At which biaxial strain in the (11-20) plane does the volume per atom of Hf3Mo3Sn2 (R32) come to 18.507 Å³, within 0.040 Å³? We determine this with PBEsol in Quantum ESPRESSO. The available settings are -2.4, -1.2, 0, +1.2 and +2.4 %, and no others.

At 0 %, the first run yields 18.346 Å³.

The current result is too low. It is known that stretching a crystal usually gives it more volume. The search accordingly steps to +2.4 %, where the value becomes 18.729 Å³.

A linear estimate from the last two runs places the target near +1.0 %. We run at +1.2 %, the closest setting available, and obtain 18.532 Å³.

The result of 18.532 Å³ at +1.2 % satisfies the target, and we end the search after three runs.